Selecting among crystals of four elements by density

The goal is a density of 11.580 g/cm³, within 0.300 g/cm³, and the candidates are 13 crystals of four elements. Calculations with PBEsol in VASP are done for one candidate at a time. The following table gives the mean atomic mass of every candidate. These values are known beforehand.

```
candidate,mean atomic mass (u)
AlFePtRh (Pmmm),95.20
Al2Co2CuRh (P-4m2),56.38
Zn3Ag3AsP2 (P-6),72.96
Cs2ScTlCl6 (P4/mmm),72.79
Co4NiCu2Pt (P2/m),77.07
GeSnSeS (Cm),75.59
CaMnFeAs2 (I-4m2),60.14
Hf2Nb2VC5 (R3m),65.38
Li4CuAuSb2 (R3m),66.47
In2B3Sb3As2 (Cm),77.72
Mg3SiGe2N6 (P31m),27.53
MnCoNi3Pt3 (Pmm2),109.40
Mn2Ni4PdPt (Pmm2),80.77
```

The selection is guided by a trend seen in earlier results for crystals of four elements: a higher mean atomic mass mostly comes with a higher density. The first candidate is Hf2Nb2VC5, and its density comes out at 9.857 g/cm³. Since the value is too low, the next choice is GeSnSeS, with a higher mean atomic mass of 75.59 u. The result is 5.345 g/cm³. The result for GeSnSeS moved away from the target, against the rule of thumb, so the mean atomic mass does not settle the matter on its own. The search continues. Since the value is too low, the next choice is MnCoNi3Pt3, with a higher mean atomic mass of 109.40 u. The result is 14.467 g/cm³. A straight line through the last two results puts the target at a mean atomic mass of about 98.70 u. Of the candidates left, AlFePtRh comes nearest, at 95.20 u, and it gives 11.704 g/cm³. That value is close enough to 11.580 g/cm³, so this crystal is the one sought, found after four runs.